### Setting the volume per atom of CuRh2Se4 (spinel): a search over biaxial strain in the (001) plane

The question is which biaxial strain in the (001) plane brings the volume per atom of CuRh2Se4 (spinel) to 19.26 Å³, within 0.03 Å³. Calculations with r2SCAN in VASP 6.6.1 answer it. Runs are available only at -1.6, -0.8, 0, +0.8 and +1.6 %.

At 0 % the result is 19.56 Å³. The result so far is too high, and stretching a crystal usually gives it more volume. This points to -0.8 %, which gives 19.41 Å³.

A straight line through the last two runs reaches the target at about -1.60 %. The nearest available setting, -1.6 %, gives 19.26 Å³. The target is 19.26 Å³, and this result is within tolerance. The search ends after three runs.